# Finding a crystal with the wanted maximum zone-centre phonon frequency without LO shift among crystals of two elements

The question is which of 15 crystals of two elements has a maximum zone-centre phonon frequency without LO shift of 306 cm⁻¹, within 9 cm⁻¹. I calculated candidates one at a time using TPSS in VASP 6.6.1. From earlier calculations I have the volume per atom for every candidate:

| candidate | structure | volume per atom (Å³) |
|---|---|---|
| MgAg | CsCl type | 18.17 |
| Mg2Si | antifluorite | 21.39 |
| ScN | rock salt | 11.49 |
| CdS | zinc blende | 26.13 |
| AgMo3 | Cu3Au type | 15.71 |
| InN | rock salt | 12.87 |
| Mg2Ge | antifluorite | 21.68 |
| HgS | zinc blende | 27.15 |
| LaSb | rock salt | 34.85 |
| AlNi | CsCl type | 11.82 |
| GaSb | zinc blende | 29.40 |
| AlAs | wurtzite | 23.25 |
| PbSe | rock salt | 29.77 |
| HfC | rock salt | 12.49 |
| CdAg | CsCl type | 18.67 |

Among crystals of two elements, a larger volume per atom has mostly gone with a lower maximum zone-centre phonon frequency without LO shift in earlier results, so I let that guide which candidate to try. The first candidate is HgS, and its maximum zone-centre phonon frequency without LO shift comes out as 152 cm⁻¹. Since the result is below the target, I picked AgMo3, with a smaller volume per atom of 15.71 Å³. Its result is 243 cm⁻¹. To bring the value up I chose ScN, with a smaller volume per atom (11.49 Å³). It gives 317 cm⁻¹. A straight line through the last two results puts the target at a volume per atom of about 12.12 Å³. The nearest candidate left is AlNi (11.82 Å³), and it gives 310 cm⁻¹. This crystal is the match, and the search is finished after four runs.